Picking out a crystal with the right maximum zone-centre phonon frequency without LO shift from crystals of space group P31m

We have 12 crystals of space group P31m, and we want to find one with a maximum zone-centre phonon frequency without LO shift of 767.65 cm⁻¹, within 20.00 cm⁻¹. The maximum zone-centre phonon frequency without LO shift is calculated with PBE in VASP 6.6.1, one candidate at a time.

Before we start, it helps to look at the known mean atomic mass of each candidate, listed below.

| candidate | mean atomic mass (u) |
|---|---|
| Al3Ga2InSb6 | 88.81 |
| Si5PbC6 | 34.97 |
| Zn3Si2GeN6 | 34.08 |
| AlGa2In3As6 | 80.03 |
| TiWN | 81.90 |
| ZrSi5C6 | 25.31 |
| AlGa2In3Sb6 | 103.45 |
| AlGa2In3P6 | 58.06 |
| GaB5P6 | 25.80 |
| Al2In3BN6 | 41.11 |
| Al5GaN6 | 24.06 |
| Si5GeC6 | 23.76 |

Among crystals of space group P31m, a higher mean atomic mass mostly goes together with a lower maximum zone-centre phonon frequency without LO shift, as earlier results show. This gives us a useful hint for choosing the next candidate.

1. To begin, we calculate TiWN and obtain a maximum zone-centre phonon frequency without LO shift of 628.83 cm⁻¹.
2. Since the value is too low, a crystal with a lower mean atomic mass is chosen next. This is AlGa2In3P6, with 58.06 u, and it gives 397.83 cm⁻¹.
3. This is further from the target than before, which the rule of thumb did not predict for AlGa2In3P6. Clearly, other things besides the mean atomic mass play a part. We keep searching. Since the value is too low, a crystal with a lower mean atomic mass is chosen next. This is Si5GeC6, with 23.76 u, and it gives 826.12 cm⁻¹.
4. A linear estimate from the last two results suggests a mean atomic mass of about 28.44 u. Among the crystals still left, GaB5P6 is nearest, at 25.80 u. Its result is 780.51 cm⁻¹.

This falls within the tolerance, so the search is complete after four runs, and this crystal is our answer.